The defect formation energy of zinc vacancies and the search for a wanted value

The task is to find one of 11 zinc vacancies whose defect formation energy is 3.460 eV, within 0.100 eV. The defect formation energy is obtained from calculations with SevenNet-l3i5 in SevenNet 0.13.0, made for a single candidate at a time. The outward shift of the neighbours of each candidate is already known from earlier calculations and is listed in the following table.

\begin{tabular}{lrrr}
\hline
candidate & crystal structure & defect & mean outward shift of neighbours (Å) \\
\hline
Zn2SeS & P-4m2 & Zn vacancy, cell of 31 atoms & -0.1 \\
Mg4Zn3O7 & Cm & Zn vacancy (site 3 of 3), cell of 27 atoms & 0.1 \\
MgZn2S3 & P3m1 & Zn vacancy (site 2 of 2), cell of 23 atoms & -0.1 \\
MgZn2CdO4 & P3m1 & Zn vacancy (site 1 of 2), cell of 31 atoms & 0.2 \\
ZnTe & I-4m2 & Zn vacancy, +1.6\% biaxial strain in the (001) plane, cell of 31 atoms & -0.2 \\
Cu2ZnSnS4 & I-42m & Zn vacancy, cell of 31 atoms & -0.1 \\
Zn3Cd2SeS4 & R3m & Zn vacancy (next to 4 S), cell of 39 atoms & 0.0 \\
BaZnAsF & P4/nmm & Zn vacancy, cell of 31 atoms & 0.0 \\
ZnSiN2 & P3m1 & Zn vacancy, −0.75\% biaxial strain in the (0001) plane, cell of 35 atoms & 0.0 \\
Zn3TeSeS & P3m1 & Zn vacancy (next to 1 S and 3 Te), cell of 23 atoms & -0.2 \\
Zn4S3O & P-43m & Zn vacancy, cell of 31 atoms & 0.0 \\
\hline
\end{tabular}

Earlier results for zinc vacancies show that those with a larger outward shift of the neighbours mostly have a higher defect formation energy as well, and this guides the choice among the candidates.

We begin with the Zn vacancy in Cu2ZnSnS4, for which the calculation gives 2.139 eV.

Being too low, this points towards a larger outward shift of the neighbours. The candidate the Zn vacancy in Zn3Cd2SeS4, with an outward shift of the neighbours of 0.0 Å, gives 3.465 eV.

The Zn vacancy in Zn3Cd2SeS4 meets the target with 3.465 eV, after two runs in all.